Target: an electron affinity of 4.49 eV, with a tolerance of 0.10 eV. Candidates: 13 single layers. Each is calculated in turn with r2SCAN in GPAW. The crystal structures had been relaxed with PBEsol before these calculations. The candidates and their band gap, as found in earlier calculations, are these:

| candidate | band gap (eV) |
|---|---|
| ZrHfSnS6 | 1.41 |
| Na2SnH6S6 | 3.17 |
| ZrHfP2ICl | 1.36 |
| Na2SnH6O6 | 4.73 |
| Hf2TiSnS8 | 0.84 |
| GeO | 2.63 |
| PtSe2 | 1.61 |
| YClO | 5.69 |
| Hf2TiSe6 | 0.28 |
| CrBr2Cl | 2.29 |
| Na2SnH6Se6 | 2.36 |
| MgIn2Se4 | 1.26 |
| ZrHfP2Cl2 | 1.45 |

We choose candidates with one rule in mind: in earlier results for single layers, those with a larger band gap mostly had a smaller electron affinity. We start with YClO. Its electron affinity comes out as 1.87 eV. That's too low, so next is a crystal with a smaller band gap: GeO, at 2.63 eV. It gives 3.25 eV. The result is below the target, which points to a crystal with a smaller band gap. For ZrHfP2ICl, with a band gap of 1.36 eV, the value obtained is 4.44 eV. That matches the target within the tolerance. This crystal is the one we were looking for.